Among 11 crystals that contain magnesium, we look for a longitudinal speed of sound of 7.187 km/s, allowing 0.200 km/s. Candidates are calculated one after another with MACE-MPA-0 in MACE.

The table below lists the mean nearest-neighbour distance for every candidate, taken from earlier calculations.

| candidate | structure | mean nearest-neighbour distance (Å) |
|---|---|---|
| MgHfFe2Re2 | Pm | 2.64 |
| Mg3PbTe2Se2 | Cm | 2.71 |
| CaMg3Se4 | Cm | 2.62 |
| PrMgCd2 | Heusler | 3.19 |
| Mg2CdSe2S | Imm2 | 2.53 |
| MgGa2In2CdO8 | Cm | 2.03 |
| YMgNO | P4/mmm | 2.26 |
| LaMg2TaO6 | C2/m | 2.02 |
| MgAgAsS3 | Cc | 2.38 |
| MgCd2SeS2 | P3m1 | 2.55 |
| MgVO3 | Cmcm | 1.86 |

For crystals that contain magnesium, earlier results suggest that the longitudinal speed of sound is mostly lower where the mean nearest-neighbour distance is larger, and the search follows this trend.

1. Our first calculation, for MgHfFe2Re2, yields 4.569 km/s.
2. The value is too low, and LaMg2TaO6, having a smaller mean nearest-neighbour distance of 2.02 Å, is therefore examined. It gives 5.806 km/s.
3. The result is below the target. Next is MgVO3, with a smaller mean nearest-neighbour distance of 1.86 Å, giving 7.222 km/s.

With this result the crystal meets the target of 7.187 km/s, and we stop after three runs.